### Mean nearest-neighbour distance of Y (hcp) as a function of thickness of a film with (10-10) faces

Using VASP with PBEsol, we search for the thickness of a film with (10-10) faces that brings the mean nearest-neighbour distance of Y (hcp) to 3.413 Å within 0.004 Å. The accessible settings are restricted to 6.2, 9.3, 12.5 and 15.6 Å.

The run at 6.2 Å returns 3.345 Å.

Since the first run used an end setting and fell short, the remaining candidates lie on one side only. The next run, at 9.3 Å, gives 3.413 Å. The result lies within tolerance, so the search stops after two runs.